Which of 10 films that contain lanthanum has a density of states near the Fermi level of 0.40 states/eV per atom, within 0.03 states/eV per atom? The density of states near the Fermi level is calculated for one candidate at a time with PBEsol in the unnamed code.

From earlier calculations, the mean nearest-neighbour distance of every candidate is already known, as listed below.

```
candidate         crystal structure                     film  mean nearest-neighbour distance (Å)
Th8La2Al5(101)                    –  11 Å, La at the surface                                 3.03
LaNiBP(100)                  P4/nmm                    8.1 Å                                 2.14
LaSi(010)                      Pnma                    7.9 Å                                 2.74
LaScSb(100)                  I4/mmm                    6.7 Å                                 3.07
LaNiBN(001)                  P4/nmm                   14.7 Å                                 1.89
La2Co2Se2O3(100)             I4/mmm                    6.0 Å                                 2.19
LaInCu2(110)                Heusler                    9.6 Å                                 2.77
La2Al2GaAs(010)                Imm2                    6.5 Å                                 2.70
LaNi2Ge2(100)                I4/mmm                    4.2 Å                                 2.40
LaAlSi2(11-20)                P-3m1                    8.3 Å                                 2.59
```

Since earlier results for films that contain lanthanum show a higher density of states near the Fermi level mostly where the mean nearest-neighbour distance is larger, the candidates are chosen with this in mind.

The first candidate is La2Co2Se2O3(100), with a density of states near the Fermi level of 0.47 states/eV per atom.

For LaNiBP(100), chosen for its smaller mean nearest-neighbour distance of 2.14 Å after a result that was too high, the calculation gives 0.42 states/eV per atom.

With this crystal found, the search is complete after two runs.